Locating a target formation energy within a set of crystals that contain gallium

The aim was to identify, among 12 crystals that contain gallium, a crystal whose formation energy is -1.43 eV/atom to within 0.05 eV/atom, with each candidate calculated in turn by PBEsol in Quantum ESPRESSO 7.5.

Earlier calculations provide the mean nearest-neighbour distance for every candidate, as summarized below.

\begin{tabular}{lrr}
\hline
candidate & structure & mean nearest-neighbour distance (Å) \\
\hline
GaH2F & P4/mmm & 1.7712 \\
Ga2In4As5N & C2 & 2.3674 \\
ZnGaPS & R3m & 2.3308 \\
GaSn11 & Cm & 2.9726 \\
Sc4Al3GaO12 & R3 & 1.9544 \\
YSc6Ga3N10 & Amm2 & 2.1553 \\
Ga4As3P & P-4m2 & 2.4195 \\
GaPt7 & Fm-3m & 2.7600 \\
AlGa2In2Sb5 & R3m & 2.6844 \\
Al2GaNi2 & P3m1 & 2.4132 \\
Y3ScGaInN6 & Cm & 2.2718 \\
AlGa4Sb5 & R3m & 2.6457 \\
\hline
\end{tabular}

Among crystals that contain gallium, a larger mean nearest-neighbour distance has mostly gone with a higher formation energy in earlier results, and the choice of candidates is guided by this.

The search starts with Ga2In4As5N, which yields a formation energy of -0.13 eV/atom. As the result is too high, Sc4Al3GaO12 was taken next because of its smaller mean nearest-neighbour distance, 1.9544 Å, and it gives -3.16 eV/atom. On a linear estimate from the two most recent results, the target corresponds to a mean nearest-neighbour distance near 2.1902 Å. The closest remaining candidate is YSc6Ga3N10, at 2.1553 Å. Its result is -1.43 eV/atom. With this result, the search has found the crystal it was looking for, after three runs.